At which pressure does the change in volume per atom of CaTe (rock salt) come to -11.077 %, to within 0.500 %? This is answered here by PBEsol calculations using VASP 6.6.1. Calculations are available only at the settings 2, 4, 6 and 8 GPa.

The first run, at 8 GPa, gives -13.635 %. At the outermost setting used in the first run, the value came out too low, which leaves only the settings on one side. Of these, 6 GPa is taken next and gives -11.020 %.

The target of -11.077 % is thus reached within the tolerance, and the search ends here. The exact target, -11.077 %, corresponds to about 6.04 GPa when the runs are interpolated.